Selection of crystals of space group P3m1 by density

This memo describes a search among 9 crystals of space group P3m1 for one with a density of 4.834 g/cm³, within 0.100 g/cm³. Candidates are calculated one by one with MACE-MPA-0 in MACE.

Each candidate is listed below together with its known mean atomic mass.

| candidate | mean atomic mass (u) |
|---|---|
| Nb3VC2 | 58.9 |
| SiGePb | 102.6 |
| VSiC2 | 25.8 |
| Mg4SiSn3N8 | 37.1 |
| GdYO3 | 58.8 |
| TiSn3O8 | 44.3 |
| AlBAs2 | 46.9 |
| AlGaCO | 31.2 |
| NbSi3C4 | 28.2 |

The selection relies on a trend seen in earlier results for crystals of space group P3m1: those with a higher mean atomic mass mostly have a higher density.

Starting with AlBAs2, the calculation yields a density of 4.135 g/cm³. The result lies below the target, so Nb3VC2 is taken next because of its higher mean atomic mass of 58.9 u. It gives 7.346 g/cm³. To lower the result, the next crystal has a lower mean atomic mass: GdYO3, at 58.8 u. Its calculation gives 6.909 g/cm³. The search is closed without a match. Based on the results obtained and the rule used to guide the search, the desired crystal should have a mean atomic mass between 46.9 u and 58.8 u, but none of the remaining candidates falls in that range. The closest result was that of AlBAs2, at 4.135 g/cm³.